Calculations with HSE06 in the unnamed plane-wave code are used to find at which biaxial strain in the (111) plane the maximum zone-centre phonon frequency without LO shift of Ni3Ge (Cu3Au type) comes to 321 cm⁻¹, within 4 cm⁻¹. Only the settings -4.5, -3, -1.5 and 0 % can be used.

First run: 0 %, giving 298 cm⁻¹.
The first run used a setting at one end of the range. Its result was too low. Only settings on one side remain, so the next run uses -3 %. It gives 342 cm⁻¹.
A straight line through the last two runs reaches the target at about -1.6 %. The nearest available setting is -1.5 %. It gives 320 cm⁻¹.
This lies within the tolerance. The search stops here, after three runs.